The question now is at which strain along [0001] under uniaxial stress the volume per atom of YGa2 (P6/mmm) reaches 20.588 Å³, to within 0.050 Å³. I answer it with r2SCAN calculations in VASP. My calculations are limited to the following settings: -3, -1.5, 0, +1.5 and +3 %.

To start, I take 0 % and get 20.803 Å³. So far the result is too high, and I know that stretching a crystal usually gives it more volume. That points me to -3 %. It gives 20.342 Å³. A linear estimate based on the last two runs points to about -1.4 %. At -1.5 %, the nearest available setting, the result is 20.567 Å³. That is within the tolerance, so I stop here.